The question is which pressure gives WMoSeS3 (P3m1) a volume per atom of 17.61 Å³, allowing 0.04 Å³. It is settled by MACE-MPA-0+D3(BJ) calculations in MACE 0.3.16. Of all possible settings, only 0, 1, 2 and 3 GPa are covered by calculations.

Starting at 0 GPa yields 18.40 Å³.

So far the result is too high, and pressure lowers the volume per atom. The search therefore moves to 1 GPa, which gives 18.09 Å³.

On a straight line through the previous two results the target falls at about 2.5 GPa. Running at 3 GPa, the nearest setting, gives 17.63 Å³.

The search is complete after three runs, since the result lies within the tolerance.

Listed in order of execution, the runs are as follows.

| pressure (GPa) | volume per atom (Å³) |
|---|---|
| 0 | 18.40 |
| 1 | 18.09 |
| 3 | 17.63 |